We are looking for a crystal with a c-axis lattice thermal conductivity at 300 K of 11.07 W/(m K), within 0.50 W/(m K), among 13 crystals that contain sulfur. The c-axis lattice thermal conductivity at 300 K of each candidate is calculated with PET-OMAD-S in UPET 0.3.1, one by one. The Debye temperature of every candidate is known from previous calculations. Here they are:

```
candidate   structure  elastic Debye temperature (K)
Zn2CdS3         I-4m2                          296.8
Mg2Zn2TeS3       P3m1                          278.9
Zn2Cd2TeS3       P3m1                          222.4
CdZnS2           P3m1                          269.1
Zn2AlCuS4       I-42m                          370.5
Cd2TeS            R3m                          169.5
Ca2MgS3         P-3m1                          468.0
Zn2TeS            R3m                          258.1
Cd3HgS4         P-4m2                          196.1
RbLuS2           R-3m                          233.8
CdZnS2          P-4m2                          275.5
Cd2HgS3          P3m1                          189.4
ZnBeS2          I-42d                          476.1
```

Previous results give us a rule of thumb for crystals that contain sulfur. When their Debye temperature is higher, their c-axis lattice thermal conductivity at 300 K is mostly higher too, and this guides the choice. We start with Zn2AlCuS4, which comes out at 14.21 W/(m K). The value lies above the target. A crystal with a lower Debye temperature should help, so Zn2CdS3 (296.8 K) is next, giving 11.36 W/(m K). This crystal fits the target of 11.07 W/(m K), and the search ends here.